# Selecting among crystals of space group P6_3/mmc by shear modulus

Which of 10 crystals of space group P6_3/mmc has a shear modulus of 171.5 GPa, within 6.0 GPa? To answer this, the candidates are calculated one at a time with PET-MAD-S 1.6 in UPET.

The table below lists the volume per atom of each candidate. These values come from earlier calculations.

| candidate | volume per atom (Å³) |
|---|---|
| WMo2N3 | 9.989 |
| LuAl3C3 | 12.073 |
| NaCuAs | 20.535 |
| NaIn2 | 26.173 |
| MgHfSi | 17.534 |
| NaBr | 32.205 |
| TaMo2N3 | 10.277 |
| YP | 28.132 |
| NaAgAs | 19.074 |
| NaAuAs | 23.630 |

The choice is guided by earlier results. For crystals of space group P6_3/mmc, those with a larger volume per atom mostly show a lower shear modulus.

MgHfSi is the first candidate. Its shear modulus is 63.2 GPa.

Since this is too low, WMo2N3 is chosen next. Its volume per atom, 9.989 Å³, is smaller. It gives 175.7 GPa.

That matches the target. No further crystal needs to be checked.